I need the thickness of a film with (11-20) faces at which Mg3HgSe2S2 (P3m1) has a band gap of 2.463 eV, with a tolerance of 0.008 eV. To find it I ran r2SCAN calculations in VASP at several settings. Only the following settings can be run: 4.1, 6.2, 8.3 and 10.4 Å.

The first run, at 4.1 Å, gives 2.964 eV. The first run was at the end of the setting range, and its value was too high. With only one direction left, I moved to 8.3 Å, which gave 2.446 eV.

The results at 4.1 Å and 8.3 Å lie on either side of the target, so the next setting is 6.2 Å. It yields 2.466 eV. That meets the target within tolerance. I ended the search after three runs.